### A search over share of As replaced by P for a given density in ZnInAsTe (R3m)

The aim here is a density of 5.319 g/cm³ for ZnInAsTe (R3m), accurate to 0.020 g/cm³, and the setting to vary is the share of As replaced by P. All runs use r2SCAN in the unnamed plane-wave code. We should keep in mind that runs can only be made at the following settings: 0, 33.3, 66.7 and 100 %.

The first calculation is done at 0 %. It gives 5.556 g/cm³. With the first run at one end of the range and its value too high, there is only one direction left to search. 66.7 % comes next and yields 5.320 g/cm³. That lies within the tolerance of the target, so the search ends here.